Which of 11 crystals of space group P4/mmm has a bulk modulus of 156 GPa, within 3 GPa? To answer this, I calculated the bulk modulus of one candidate after another with MACE-MPA-0+D3(BJ) in MACE 0.3.16.

The mean nearest-neighbour distance of each candidate is known from earlier calculations and is listed below.

| candidate | mean nearest-neighbour distance (Å) |
|---|---|
| SrCaHf2O6 | 2.219 |
| Sr2HfTiO6 | 2.141 |
| CsRbPb2Cl6 | 3.058 |
| KLaHfSnO6 | 2.199 |
| TiPbSeO2 | 2.267 |
| Cs2TaNbO6 | 2.238 |
| TiSnPb2O6 | 2.140 |
| BaZrAl2O6 | 2.007 |
| Ba2ZrPbO6 | 2.294 |
| Ba3Hf2SnO9 | 2.255 |
| Ca2TiSnO6 | 2.116 |

In earlier results for crystals of space group P4/mmm, the ones whose mean nearest-neighbour distance is larger mostly have a bulk modulus that is lower. This trend, which I apply only within crystals of space group P4/mmm, guided the choice. The first candidate is KLaHfSnO6, whose bulk modulus comes out as 165 GPa. Because this is too high, I picked Cs2TaNbO6 next, with a larger mean nearest-neighbour distance (2.238 Å). The calculation yields 170 GPa. This does not follow the rule of thumb: Cs2TaNbO6 lies further from the target. The mean nearest-neighbour distance alone therefore does not decide the result, and I continued. Since the result exceeds the target, the next candidate has a larger mean nearest-neighbour distance. I took Ba2ZrPbO6 (2.294 Å) and obtained 132 GPa. The value is below the target. Moving to a smaller mean nearest-neighbour distance, I calculated Ba3Hf2SnO9, whose mean nearest-neighbour distance is 2.255 Å, and found 155 GPa. With this result, the crystal meets the target value 156 GPa, and no further candidates were needed.